Which of 13 films with (110) faces that contain magnesium has a density of states near the Fermi level of 1.02 states/eV per atom, within 0.03 states/eV per atom? To answer this, the density of states near the Fermi level is computed with PBE, using VASP, for one candidate at a time.

The table below lists the mean nearest-neighbour distance of each candidate, taken from earlier calculations.

\begin{tabular}{lrrr}
\hline
candidate & crystal structure & film & mean nearest-neighbour distance (Å) \\
\hline
Mg5Ni2O7(110) & – & 10 Å, Ni at the surface & 2.0568 \\
LiMg2Ag(110) & Heusler & 9.4 Å & 2.8405 \\
KMg2(110) & – & 11 Å, Mg at the surface & 3.7015 \\
Li3Mg2(110) & – & 9 Å, Li at the surface & 2.9167 \\
MgPd(110) & CsCl type & 4.5 Å & 2.7082 \\
Mg2ZnPd(110) & Heusler & 11.4 Å & 2.7430 \\
Mg2Zn(110) & C2/c & 8.6 Å & 2.8825 \\
MgNi2Sn(110) & Heusler & 8.7 Å & 2.6034 \\
SrMg(110) & CsCl type & 11.8 Å & 3.4938 \\
Li2LuMg(110) & Heusler & 5.0 Å & 3.1264 \\
Mg2Sc3Ag5(110) & – & 12 Å, Mg at the surface & 2.9032 \\
MgAlAg2(110) & Heusler & 4.6 Å & 2.7936 \\
MgHfPd(110) & – & 10 Å, Mg at the surface & 2.6947 \\
\hline
\end{tabular}

Among films with (110) faces that contain magnesium, a larger mean nearest-neighbour distance has mostly gone with a higher density of states near the Fermi level in earlier results, and the search makes use of this.

The calculation for Mg5Ni2O7(110), the first candidate, gives 0.26 states/eV per atom.

Since the result is below the target, a crystal with a larger mean nearest-neighbour distance is chosen next. This is Li2LuMg(110), whose mean nearest-neighbour distance is 3.1264 Å, and its result is 0.98 states/eV per atom.

The value falls short of the target. The next choice is SrMg(110), which has a larger mean nearest-neighbour distance of 3.4938 Å, and the calculation gives 1.03 states/eV per atom.

With 1.03 states/eV per atom, SrMg(110) meets the target of 1.02 states/eV per atom, after three runs in all.